To determine the biaxial strain in the (111) plane at which AlN (rock salt) attains a mean nearest-neighbour distance of 2.0034 Å, within 0.0030 Å, a series of r2SCAN calculations was carried out in VASP. Calculations are available only at -2, -1, 0, +1 and +2 %, so the search is confined to these settings.

The search begins at +2 %, where the value is 2.0425 Å.

It is known that stretching a crystal usually moves its atoms apart. As the result so far was too high, the search continued with 0 %, yielding 2.0173 Å.

A linear estimate based on the two most recent runs places the target near −1.1 %, so the next calculation is made at −1 %, the closest available setting. It yields 2.0049 Å.

This is close enough to the target of 2.0034 Å, and the search ended after three runs.